# Screening of crystals that contain strontium for a target Young's modulus

We searched 9 crystals that contain strontium for a crystal whose Young's modulus equals 256.84 GPa to within 8.00 GPa, calculating one candidate at a time with LDA in SIESTA 5.4.2. Values of the volume per atom from earlier calculations are given for all candidates in the table that follows.

```
candidate         structure  volume per atom (Å³)
SrGeO3     cubic perovskite                 10.92
Ba3SrCl8              Pm-3m                 29.33
SrZrO3     cubic perovskite                 13.78
SrMg2Bi2              P-3m1                 30.40
BaSrH4               P4/mmm                 17.77
BaSrW2O8                I-4                 14.86
SrSi2                  R-3m                 23.02
Sr3PbS4               Pm-3m                 25.83
Ba3SrF8               Pm-3m                 17.65
```

Earlier results for crystals that contain strontium had shown a tendency for those with a larger volume per atom to have a lower Young's modulus, and the search made use of this.

Starting with SrSi2, we obtained 100.85 GPa. The result was too low, so a crystal with a smaller volume per atom was chosen next: SrGeO3, with a volume per atom of 10.92 Å³. It gave 337.27 GPa. A straight line through the last two results placed the target at a volume per atom of about 15.04 Å³. Of the remaining candidates, BaSrW2O8 came closest (14.86 Å³) and gave 80.76 GPa. A linear estimate from the two most recent results put the target near a volume per atom of 12.16 Å³. The closest remaining candidate was SrZrO3, with 13.78 Å³, which yielded 256.52 GPa. This value agreed with the target of 256.84 GPa within the tolerance, and the crystal was taken as the one sought.